Reaching a chosen uniaxial stress in La3TiAl2O9 (P4/mmm) by adjusting strain along [110] under uniaxial stress

Calculations with PBE in VASP are used to determine the strain along [110] under uniaxial stress at which the uniaxial stress of La3TiAl2O9 (P4/mmm) comes to -2.540 GPa, within a tolerance of 0.500 GPa. The calculations, however, can only be carried out at -2, -1, +1 and +2 %, and at no other settings.

We begin at +1 %, where the calculation yields 2.523 GPa. The result up to this point is too high. It is known that more stretching needs more tensile stress, so the setting has to be shifted accordingly, and with -1 % the calculation gives -2.709 GPa.

With this result inside the tolerance, the search stops, having taken two runs in total. The runs, interpolated, put the setting for exactly -2.540 GPa at approximately -0.94 %.